Calculations with PBE in VASP were used to find the biaxial strain in the (001) plane at which the density of MgZnF4 (Cmmm) came to 3.80 g/cm³, to within 0.01 g/cm³. Runs were available for -2, -1, 0, +1 and +2 %, and only for these.

The run at −1 % came first and yielded 3.94 g/cm³. 0 % was run next and gave 3.90 g/cm³. It lay on the side indicated by physics, since stretching a crystal usually lowers its density and the value so far had been too high.

From the last two runs, a linear estimate placed the target near +2.5 %. Since +2 % was the closest available setting, it was used, giving 3.80 g/cm³. The result lay within the tolerance of the target, so no further runs were made.